For 13 crystals that contain cadmium, the effective electron mass is not yet known. The crystal that reaches 0.104 mₑ, within 0.010 mₑ, is located by calculating the candidates successively with HSE06 in the unnamed code.

The band gap of each candidate, known from earlier calculations, is listed in the table below.

```
candidate     structure  band gap (eV)
GaInCdTe4           I-4          1.803
CdHgC2N4          P-3m1          2.147
CdAg2GeTe4        I-42m          0.565
MgCd3Se4          P-43m          1.977
ZrCdN2             P3m1          2.405
CdSe        zinc blende          1.470
HfCdN2             P3m1          2.201
MgCdS2             P3m1          3.017
Cd2Ge2AsP3           C2          1.355
Zn3Cd2SeS4        I-4m2          2.285
Ba4CdO5            I4/m          3.481
ZnCd3Hg2O6           Cm          1.466
ZnCd2HgSe4           Cm          1.131
```

The choice follows a trend seen in earlier results for crystals that contain cadmium, in which a larger band gap mostly goes with a larger effective electron mass.

For CdHgC2N4, the first candidate, the calculation yields 0.975 mₑ. Since the value is too high, CdAg2GeTe4 is calculated next, its band gap (0.565 eV) being smaller. The result is 0.070 mₑ. Being too low, this result points to a crystal with a larger band gap. The choice falls on ZnCd2HgSe4 (1.131 eV), which yields 0.091 mₑ. A straight line through the last two results places the target at a band gap of about 1.481 eV. Of the remaining candidates, CdSe comes nearest (1.470 eV), and it gives 0.108 mₑ. This value agrees with the target of 0.104 mₑ within the tolerance, so this crystal is the one sought.